## Crystals with the spinel structure: looking for a chosen elastic constant C12

The aim is a crystal with an elastic constant C12 of 118.9 GPa, within 4.0 GPa, chosen from 11 crystals with the spinel structure. Candidates are calculated one by one with PBEsol in the unnamed plane-wave code. For each candidate the mean nearest-neighbour distance is already available from earlier calculations. I list them here.

| candidate | mean nearest-neighbour distance (Å) |
|---|---|
| Cr2CdO4 | 2.0143 |
| TiCo2O4 | 1.8982 |
| ZnIn2O4 | 2.0655 |
| ZnGa2O4 | 1.9764 |
| MgIn2O4 | 2.0756 |
| In2CdS4 | 2.5496 |
| Cr2CdSe4 | 2.5269 |
| MgV2O4 | 1.9648 |
| Ni2CuO4 | 1.9202 |
| TiFe2O4 | 1.9086 |
| MgCr2Se4 | 2.5208 |

For crystals with the spinel structure, I know from earlier results that the elastic constant C12 mostly falls as the mean nearest-neighbour distance rises. Where I need a lower elastic constant C12, I pick a candidate whose mean nearest-neighbour distance is larger.

1. To begin, I calculate ZnGa2O4 and obtain an elastic constant C12 of 152.1 GPa.
2. That is too high, so I turn to a crystal with a larger mean nearest-neighbour distance: ZnIn2O4, at 2.0655 Å. It gives 118.6 GPa.

This is close enough to the target of 118.9 GPa, so I stop here with this crystal after two runs.